Screening of crystals of space group F-43m for a target value of formation energy

A crystal with a formation energy of -0.55 eV/atom, within a tolerance of 0.10 eV/atom, is sought among 11 crystals of space group F-43m. Calculations are performed one crystal at a time, with MACE-MPA-0 in MACE 0.3.16. The mean nearest-neighbour distance of each candidate is known from earlier calculations and is listed below.

| candidate | mean nearest-neighbour distance (Å) |
|---|---|
| LaHfAlPbO6 | 2.11 |
| V4InAuSe8 | 2.55 |
| LiTi4TlO8 | 2.07 |
| BaCaYSbO6 | 2.22 |
| NaLiMn4S8 | 2.38 |
| In2AsP | 2.61 |
| AlCoCuIr | 2.55 |
| Ta4FeTe4Se4 | 2.57 |
| ZrHfSnPbO6 | 2.25 |
| KLaZrRuO6 | 2.17 |
| KBaZrNbO6 | 2.22 |

For crystals of space group F-43m, earlier results indicate that the formation energy is mostly higher where the mean nearest-neighbour distance is larger. The candidates are chosen on this basis. Starting with ZrHfSnPbO6, a value of -2.56 eV/atom was obtained. As the last result is too low, Ta4FeTe4Se4, with a larger mean nearest-neighbour distance (2.57 Å), was calculated next and gave -0.52 eV/atom. This is within the tolerance of the target, so this crystal is the one sought, and the search was ended after two runs.